Task: find the biaxial strain in the (100) plane at which the band gap of Mo2SeS3 (C2/m) reaches 1.42 eV, within 0.01 eV. Calculations use GFN1-xTB in tblite. Relaxation of the structures had been done separately with PBE+D3(BJ). Calculations are restricted to the settings -0.8, 0, +0.8 and +1.6 %.

A first run at 0 % gives a value of 1.52 eV. This is too high, and the direction is not yet known. A second run at -0.8 % gives 1.57 eV. Fitting a straight line to the last two results puts the target near +1.60 %. A run at +1.6 %, the nearest available setting, yields 1.29 eV. A straight line through the two latest points meets the target near +0.49 %, so +0.8 % is chosen. Result: 1.42 eV. The search ends here, since the result is close enough to the target. Total: four runs.